# Searching crystals that contain cadmium for a target band gap

Which of 12 crystals that contain cadmium has a band gap of 1.7 eV, within 0.1 eV? We calculate the band gap one candidate at a time with GLLB-SC in GPAW 26.7.0. We take the structures from an earlier relaxation with r2SCAN.

Below, each candidate comes with its known mean atomic mass.

```json
[
  {"candidate": "ZnCdTe2", "structure": "Pmn2_1", "mean atomic mass (u)": 108.2},
  {"candidate": "MgCd2Se2S", "structure": "P2_1", "mean atomic mass (u)": 73.2},
  {"candidate": "ZnCd3Te4", "structure": "Amm2", "mean atomic mass (u)": 114.1},
  {"candidate": "Mg3ZnCd2Se3S3", "structure": "Cm", "mean atomic mass (u)": 58.0},
  {"candidate": "Mg3Zn3Cd2O8", "structure": "Cm", "mean atomic mass (u)": 38.9},
  {"candidate": "MgZnCd4Te6", "structure": "Cm", "mean atomic mass (u)": 108.7},
  {"candidate": "Mg3CdF8", "structure": "P2/m", "mean atomic mass (u)": 28.1},
  {"candidate": "MgCdSe2", "structure": "P3m1", "mean atomic mass (u)": 73.7},
  {"candidate": "ZnCd3Se4", "structure": "Amm2", "mean atomic mass (u)": 89.8},
  {"candidate": "ZnCd3S4", "structure": "P3m1", "mean atomic mass (u)": 66.4},
  {"candidate": "CdPb3Te2S2", "structure": "R-3m", "mean atomic mass (u)": 131.7},
  {"candidate": "CdPbTe2", "structure": "P3m1", "mean atomic mass (u)": 143.7}
]
```

For crystals that contain cadmium, earlier results link a higher mean atomic mass to a smaller band gap in most cases, and we pick candidates accordingly.

The first candidate is Mg3CdF8, and its band gap comes out as 8.5 eV.

Too high, so we pick CdPbTe2, with a higher mean atomic mass of 143.7 u, and get 1.6 eV.

The search ends with CdPbTe2, which gives 1.6 eV.